# Which of the crystals that contain arsenic has the wanted shear modulus

Calculations with PET-OMat-S in UPET, done one candidate at a time, were used to find which of 10 crystals that contain arsenic has a shear modulus of 26.74 GPa, within 2.00 GPa. The mean nearest-neighbour distance of each candidate is known from earlier calculations:

| candidate | structure | mean nearest-neighbour distance (Å) |
|---|---|---|
| In6SbAs4P | P3m1 | 2.67 |
| Ga3SbAsP | Pmm2 | 2.50 |
| Ba2Cu3As2O2 | I4/mmm | 2.38 |
| ZrHfAs4 | Pmn2_1 | 2.73 |
| AlGa6As4N3 | R3m | 2.18 |
| MgAs4 | P2_1/c | 2.51 |
| Ga2InAsN2 | P3m1 | 2.07 |
| Ru4AsP | P4mm | 2.31 |
| Al2Ga3BiAs4 | R3m | 2.51 |
| Al3As3N8 | Pm | 1.83 |

In crystals that contain arsenic, the mean nearest-neighbour distance and shear modulus have mostly moved in opposite directions in earlier results: a larger mean nearest-neighbour distance, a lower shear modulus. That is used to pick the next candidate.

In6SbAs4P first: 23.68 GPa. Below target, so the next candidate has a smaller mean nearest-neighbour distance: MgAs4 at 2.51 Å. It gives 25.88 GPa. This crystal meets the target within the tolerance. Total: two runs.